**A target formation energy among crystals that contain tungsten**

The target is a formation energy of -1.909 eV/atom, with a tolerance of 0.080 eV/atom, and the candidates are 9 crystals that contain tungsten. Their formation energy is calculated one by one with LDA in VASP 6.6.1.

Earlier calculations give the mean nearest-neighbour distance for each candidate, as shown in the following table.

```
candidate,structure,mean nearest-neighbour distance (Å)
W2TeS3,P-3m1,2.449
Ir3Ru3W2,P-6m2,2.677
Cr2WMoPb4O12,I4/mmm,2.064
TiW3N4,P-6m2,2.129
AlNi2W,Heusler,2.512
NbV2WO8,Cmmm,1.923
Nb3AgPtW3,Pmmm,2.745
Zr2W,Cmmm,2.789
Cs2Rb2WSeO6,P3,2.134
```

The choice was guided by a trend seen in earlier results for crystals that contain tungsten, namely that a larger mean nearest-neighbour distance mostly comes with a higher formation energy.

The first calculation is made for TiW3N4 and gives -0.996 eV/atom. This is too high, so a crystal with a smaller mean nearest-neighbour distance is tried next: NbV2WO8, whose mean nearest-neighbour distance is 1.923 Å. It gives -2.715 eV/atom. By a linear estimate from the last two runs, the target lies at a mean nearest-neighbour distance of about 2.020 Å. The calculation for the nearest remaining candidate, Cr2WMoPb4O12 with 2.064 Å, gives -1.978 eV/atom. Since this lies within the tolerance, the crystal in question is the one sought, and the search stops after three runs.